This section records a search among 16 crystals of space group P-3m1 for one with a maximum zone-centre phonon frequency without LO shift of 593.2 cm⁻¹, with a tolerance of 30.0 cm⁻¹. Candidates are calculated one after another with r2SCAN using the unnamed code.

Earlier calculations provide the mean nearest-neighbour distance of every candidate, as listed in the following table.

| candidate | mean nearest-neighbour distance (Å) |
|---|---|
| Ca2ZnO3 | 2.284 |
| InAg2Au | 2.893 |
| Rb2PtC2 | 2.164 |
| TiNb2C3 | 2.211 |
| Ru2W | 2.599 |
| CuAgSn2 | 2.690 |
| Co2NiSi6 | 2.284 |
| Ba3HfSn2O9 | 2.239 |
| TaWC2 | 2.226 |
| Ba3ZrPb2O9 | 2.287 |
| BaSr2Ti3O9 | 2.126 |
| LaSc2N3 | 2.351 |
| LaCd2Ge2 | 2.808 |
| BaSr2Hf3O9 | 2.231 |
| Ga2Ni | 2.458 |
| Hg2SnS3 | 2.777 |

The choice is guided by earlier results for crystals of space group P-3m1: within that group, those with a larger mean nearest-neighbour distance mostly show a lower maximum zone-centre phonon frequency without LO shift.

The search starts with Ba3ZrPb2O9, which gives 749.0 cm⁻¹.

The value is too high. A crystal with a larger mean nearest-neighbour distance is taken next, LaSc2N3 (2.351 Å), and gives 593.0 cm⁻¹.

This crystal matches the target within the tolerance and is the one sought.